CoSi (P2_13): reaching a target mean nearest-neighbour distance by varying the pressure

We vary the pressure for CoSi (P2_13). The goal is a mean nearest-neighbour distance of 2.2794 Å, within 0.0010 Å. The calculations use r2SCAN in VASP 6.6.1. Settings in between cannot be run. The allowed settings are 0, 2, 4, 6 and 8 GPa.

We begin with 8 GPa. This gives 2.2745 Å. So far the result is too low. Since pressure usually brings the atoms closer together, we move to 6 GPa. The result is 2.2791 Å. This result matches 2.2794 Å within the tolerance. So the search is complete.